Adjusting the biaxial strain in the (11-20) plane to set the mean nearest-neighbour distance of Zn3TeSeS (P3m1)

The aim was to find the biaxial strain in the (11-20) plane that brings the mean nearest-neighbour distance of Zn3TeSeS (P3m1) to 2.471 Å, within a tolerance of 0.003 Å, on the basis of Stillinger-Weber calculations carried out in LAMMPS 22 Jul 2025. Runs can be carried out only at -3, -1.5, 0, +1.5 and +3 %, with no intermediate settings.

At +3 %, the initial run returns 2.485 Å. It is known that stretching a crystal usually moves its atoms apart. As the value reached so far is too high, the search moves to the side this points to, where 0 % gives 2.455 Å. From a straight line through the last two points, the target should lie at roughly +1.6 %. The run at +1.5 %, the nearest setting available, yields 2.471 Å. Since this is within the tolerance, the search is complete after three runs.